## A crystal with a chosen minimum direct gap among crystals that contain magnesium

To identify which of 10 crystals that contain magnesium has a minimum direct gap of 1.645 eV within 0.070 eV, we calculate the candidates one at a time with PBEsol in GPAW.

Each candidate's mean atomic mass, known in advance, appears in the table below.

\begin{tabular}{lrr}
\hline
candidate & structure & mean atomic mass (u) \\
\hline
Mg3SeS2 & Immm & 36.00 \\
MgSiN2 & R3m & 20.10 \\
Ca2MgSb2H4O10 & P-1 & 26.95 \\
MgPb2SeS2 & I4/mmm & 96.97 \\
Mg5Cd3Se8 & P222 & 68.16 \\
CaMg2Bi2 & P-3m1 & 101.33 \\
Mg4HfSi2SnN8 & P1 & 35.17 \\
Mg2Zn4Se3S3 & P3m1 & 53.60 \\
MgCdS2 & P-4m2 & 50.21 \\
Mg3H3N & Pm-3m & 12.85 \\
\hline
\end{tabular}

Earlier results for crystals that contain magnesium show that those with a higher mean atomic mass mostly have a smaller minimum direct gap, and this trend guides the choice among the candidates.

The search begins with Mg3H3N, which yields 3.435 eV. To bring the value down, we select Mg2Zn4Se3S3, whose mean atomic mass of 53.60 u is higher, and obtain 1.623 eV. This crystal is the one sought, and the search ends.